### VSn2S6 (P-3m1): finding the biaxial strain in the (0001) plane for a given volume per atom

Task: determine the biaxial strain in the (0001) plane for which the volume per atom of VSn2S6 (P-3m1) equals 20.80 Å³ to within 0.04 Å³, using PBE+D3(BJ) calculations in the unnamed plane-wave code. Calculations can only be run at the following settings: -2, -1, 0, +1 and +2 %.

Run 1 at 0 %: 20.62 Å³.
At present the value is too low. It is known that stretching a crystal usually gives it more volume, so the search moves to +2 %. This gives 21.01 Å³.
A straight line through the two latest results meets the target near +0.9 %, so the next run is at +1 %: 20.82 Å³.
This falls within the tolerance, which ends the search.